# Selection of a crystal from crystals of two elements by its transverse speed of sound

A transverse speed of sound of 3.9 km/s, with a tolerance of 0.1 km/s, is to be found among 11 crystals of two elements. Each candidate is calculated separately with MACE-MPA-0 in MACE. The mean atomic mass is already known for every candidate and is listed below.

| candidate | structure | mean atomic mass (u) |
|---|---|---|
| NiTe | NiAs type | 93 |
| Ir3Si | Cu3Au type | 151 |
| SiO2 | P6_222 | 20 |
| Co3Ni | P2/m | 59 |
| Ta3Cr5 | P4/mmm | 100 |
| InSb | wurtzite | 118 |
| VCo3 | I4/mmm | 57 |
| Ni7Ru | Fm-3m | 64 |
| CoAg | P4/nmm | 83 |
| ScIn3 | Cu3Au type | 97 |
| TiNb3 | P2/m | 82 |

Previous results on crystals of two elements were used as a guide. For these, a higher mean atomic mass has mostly been accompanied by a lower transverse speed of sound.

1. VCo3 was calculated first and gives 3.5 km/s.
2. To bring the result up, SiO2 was tried, having a lower mean atomic mass of 20 u. It gives 3.9 km/s.

The result lies within tolerance, so this is the crystal being searched for.